**MoO3 (single layer): finding the right biaxial strain in its plane for a target film height**

At which biaxial strain in its plane does the film height of MoO3 (single layer) come to 6.249 Å, give or take 0.008 Å? We answer this with PBE runs in CP2K 2026.2. The available settings are limited to 0, +0.5, +1 and +2 %, and the answer must be sought among these.

Run 1 at 0 % gives 6.403 Å. Since the first run already used an extreme setting and its value was too high, the search can only move one way. +1 % is next and gives 6.321 Å. From a straight line through the two latest results, the target should be near +1.88 %. At +2 %, the closest option, the result is 6.248 Å. That is within the tolerance, so the search stops here after three runs.